A crystal with a set minimum direct gap, sought among crystals of space group P-3m1

Among 15 crystals of space group P-3m1, one with a minimum direct gap of 1.473 eV, within 0.200 eV, is to be found. Candidates are calculated one at a time with HSEsol in VASP 6.6.1. The geometries used here come from an earlier relaxation with PBEsol.

Each candidate's mean atomic mass is known from the start. The values are as follows.

| candidate | mean atomic mass (u) |
|---|---|
| BaAg2Se2 | 102.20 |
| Ga2InBiO6 | 55.92 |
| Sc2O3 | 27.58 |
| Y2O3 | 45.16 |
| LaScO3 | 46.37 |
| BaAg2S2 | 83.44 |
| La2O3 | 65.16 |
| Rb4TiPtF12 | 45.16 |
| BaPb2P2 | 122.74 |
| GaInCu2O4 | 46.95 |
| AlGa2InO6 | 37.72 |
| CaMg2As2 | 47.71 |
| ScAl3O6 | 22.19 |
| ScIn2Cu3O6 | 46.77 |
| AlInCu2O4 | 41.61 |

Previous results for crystals of space group P-3m1 indicate that a higher mean atomic mass mostly comes with a smaller minimum direct gap. Candidates were chosen with this in mind.

1. First candidate: Rb4TiPtF12. Result: 4.932 eV.
2. The result is too high, so a crystal with a higher mean atomic mass is taken next: BaAg2Se2, with 102.20 u. It gives 1.468 eV.

This crystal meets the target. The search was completed in two runs.